This study seeks the biaxial strain in the (0001) plane that brings the density of Be2AlGaIr4 (R-3m) to 14.70 g/cm³, within 0.03 g/cm³, by means of PBEsol calculations with VASP. Runs could be performed exclusively at -1.6, -0.8, 0, +0.8 and +1.6 %, and no intermediate settings were considered.

At +0.8 %, the first result is 14.83 g/cm³. The current value is too high. As stretching a crystal usually lowers its density, the appropriate next setting is +1.6 %, for which the calculation returned 14.69 g/cm³. The value thus meets the target of 14.70 g/cm³ within the stated tolerance, and the search ends here after two runs. From the interpolated results, exactly 14.70 g/cm³ corresponds to a setting of about +1.543 %.